We want the biaxial strain in the (001) plane at which MgZn2Te3 (Imm2) has a mean nearest-neighbour distance of 2.6657 Å, to within 0.0009 Å. The runs below use PET-OMAD-S in UPET. Keep in mind that the calculations are available at 0, +1, +2 and +3 % and at no other settings.

Run 1 is at +3 % and yields 2.6717 Å. At this point the result is too high. It is known that stretching a crystal usually moves its atoms apart. Following that, the next run uses +2 %, and the value there is 2.6660 Å. This is acceptably close to the target of 2.6657 Å, so the search is complete.